**Finding the pressure that gives ZrB2 (P6/mmm) its wanted longitudinal speed of sound**

This search asks at which pressure ZrB2 (P6/mmm) reaches a longitudinal speed of sound of 9.736 km/s, within 0.020 km/s. Quantum ESPRESSO 7.5 with PBEsol supplies the values. Only the settings 0, 2.5, 5, 7.5 and 10 GPa are available for a run, and the search stays within them.

The first run, at 0 GPa, gives 9.627 km/s. The search starts at the end of the available range, but the value there is too low. As a result, every remaining candidate lies on one side, and 5 GPa comes next. It yields 9.822 km/s. Drawing a straight line through the last two results, we expect the target at about 2.8 GPa. The closest setting we can use is 2.5 GPa, which yields 9.726 km/s. This lies within the tolerance, so the search stops after three runs.